Among 11 crystals that contain sulfur, we seek one whose maximum zone-centre phonon frequency without LO shift equals 247.29 cm⁻¹ within 6.00 cm⁻¹, evaluating the candidates one after another with PET-MAD-S 1.6+D3(BJ) in UPET. Earlier calculations provide the mean nearest-neighbour distance for every candidate, as summarised below.

| candidate | mean nearest-neighbour distance (Å) |
|---|---|
| NaIn2AgS4 (C2/m) | 2.67 |
| HfSeS (P3m1) | 2.58 |
| GaInS3 (Cmc2_1) | 2.33 |
| BiSb3Te4S2 (Cm) | 2.88 |
| Ag3PS4 (I-42m) | 2.24 |
| SnSeS (P3m1) | 2.63 |
| K5NaS3 (P-62m) | 2.94 |
| Bi2Sb2Te3S3 (Cm) | 2.81 |
| Ga2In2SeS3 (P3m1) | 2.46 |
| Hf3TiS8 (P2/m) | 2.48 |
| TiSn2Se2S4 (P3m1) | 2.55 |

For crystals that contain sulfur, earlier results indicate that the maximum zone-centre phonon frequency without LO shift is mostly lower where the mean nearest-neighbour distance is larger, and the search made use of this.

We begin with SnSeS, which gives 322.70 cm⁻¹.

With the result too high, the search moves to BiSb3Te4S2, whose mean nearest-neighbour distance of 2.88 Å is larger, and obtains 230.92 cm⁻¹.

The straight line through the last two points reaches the target at a mean nearest-neighbour distance near 2.84 Å, and Bi2Sb2Te3S3, whose mean nearest-neighbour distance of 2.81 Å is closest among those left, yields 245.11 cm⁻¹.

Its value matches the target of 247.29 cm⁻¹ within the tolerance, so this crystal is the one the search was looking for.